# AlB3P4 (P-43m): strain along [111] under uniaxial stress required for a specified minimum direct gap

This search looks for the strain along [111] under uniaxial stress that brings the minimum direct gap of AlB3P4 (P-43m) to 2.21 eV, to within 0.01 eV, using B3PW91 calculations in PySCF. A prior relaxation with PBEsol provided the crystal structures for these calculations. Runs are available only at the following settings: 0, +0.5, +1 and +1.5 %.

At 0 %, the first run yields 2.28 eV. With the first run at an end of the range and its value too high, only one direction is left to explore. The workflow continues with +0.5 %: 2.25 eV.

From the last two runs, a linear estimate places the target at about +1.17 %. At +1 %, the nearest setting available, the result is 2.21 eV. With this result inside the tolerance, the workflow finishes after three runs.